Searching crystals that contain sulfur for a given band gap

The search covers 11 crystals that contain sulfur. For each candidate, VASP 6.6.1 calculates the band gap with N12-SX. The target is 0.7 eV, with a tolerance of 0.1 eV. The calculations start from structures that had already been relaxed with r2SCAN. The search uses the known mean atomic mass of each candidate, given below.

<table>
<tr><th>candidate</th><th>structure</th><th>mean atomic mass (u)</th></tr>
<tr><td>GaTlCu2S4</td><td>I-42m</td><td>66.18</td></tr>
<tr><td>GaCu2BS4</td><td>I-42m</td><td>41.98</td></tr>
<tr><td>SiS2</td><td>P3_221</td><td>30.74</td></tr>
<tr><td>PbSeS</td><td>P4/mbm</td><td>106.08</td></tr>
<tr><td>Mg2TeS</td><td>I-42d</td><td>52.07</td></tr>
<tr><td>AlGaCu2S4</td><td>I-42m</td><td>44.00</td></tr>
<tr><td>PbS2</td><td>I4/mcm</td><td>90.44</td></tr>
<tr><td>CuSbS2</td><td>Pnma</td><td>62.36</td></tr>
<tr><td>Cu2TeS</td><td>I-42d</td><td>71.69</td></tr>
<tr><td>ScGaCu2S4</td><td>I-42m</td><td>46.25</td></tr>
<tr><td>Hg2TeS</td><td>I-42d</td><td>140.21</td></tr>
</table>

The choice of candidates is guided by earlier results for crystals that contain sulfur. In these, the band gap is mostly smaller when the mean atomic mass is higher. The search begins with Cu2TeS, which gives a band gap of 0.0 eV. The target is higher than this result. The next choice is Mg2TeS, whose mean atomic mass is lower, at 52.07 u. It gives 3.6 eV. A linear estimate from the last two results points to a mean atomic mass of about 67.88 u. The closest remaining candidate is GaTlCu2S4, with 66.18 u. Its result is 0.6 eV. This crystal meets the tolerance. The search among candidates is complete.